## Searching over the strain along [010] under uniaxial stress for a wanted Fermi velocity of Ga (Cmce)

We vary the strain along [010] under uniaxial stress for Ga (Cmce). The goal is a Fermi velocity of 7.805 ×10⁵ m/s, within 0.007 ×10⁵ m/s. The calculations use PBEsol in GPAW. The calculations can be done only at 0, +0.8, +1.6 and +2.4 %.

A first run at +1.6 % gives 7.849 ×10⁵ m/s. The result is above the target. We do not yet know the direction. A second run at +2.4 % gives 7.853 ×10⁵ m/s. The direction was wrong. We switch to the other side with +0.8 %. This gives 7.805 ×10⁵ m/s. The tolerance is met. The search took three runs in total.